Tuning the band gap of CuHClF (R3m) through the biaxial strain in the (0001) plane

The question was which biaxial strain in the (0001) plane brings the band gap of CuHClF (R3m) to 1.498 eV, give or take 0.005 eV. I answered it with r2SCAN+D4 runs in the unnamed code. We can only run it at -1, 0, +1 and +2 %.

The first run, at 0 %, gave 1.464 eV.

That is too low. One run doesn't tell which way to go, so I ran a second one at +1 %. It gave 1.429 eV.

From the last two runs, a linear estimate gives roughly −1.0 %. So I ran −1 %, the nearest setting. That gave 1.496 eV.

This lies within the tolerance of the target. The search took three runs.

The table below lists every run in order.

| strain (%) | band gap (eV) |
|---|---|
| 0 | 1.464 |
| 1 | 1.429 |
| −1 | 1.496 |